**Which biaxial strain in its plane gives CdH2O2 (single layer) the ionisation energy I wanted**

To find the biaxial strain in its plane that brings the ionisation energy of CdH2O2 (single layer) to 4.251 eV (within 0.010 eV), I ran a series of PBEsol calculations in VASP 6.6.1. Keep in mind that I can only compute at -2, -1, 0, +1 and +2 %.

First I tried +2 %. That gives 4.418 eV. With the first run placed at one end of the range of settings and its result too high, all remaining candidates lie on a single side. Among them, 0 % comes next, and it gives 4.313 eV. From a linear estimate on the last two runs, the target should be at about −1.2 %. I went with −1 %, the nearest option, and it gives 4.256 eV. That is within the tolerance, so I stopped there.